# Strain along [111] under uniaxial stress as a means to set the minimum direct gap of ZnTe (zinc blende)

PW91 calculations with FLEUR locate the strain along [111] under uniaxial stress giving ZnTe (zinc blende) a minimum direct gap of 1.17 eV (tolerance 0.01 eV). Structures were relaxed beforehand with PBEsol. The accessible settings are restricted to 0, +1, +2 and +3 %.

A first calculation at 0 % yields 1.29 eV.

The opening run at an extreme setting came out too high, which leaves settings on one side only. At +2 %, the value is 1.17 eV.

This is within tolerance, and the search ends.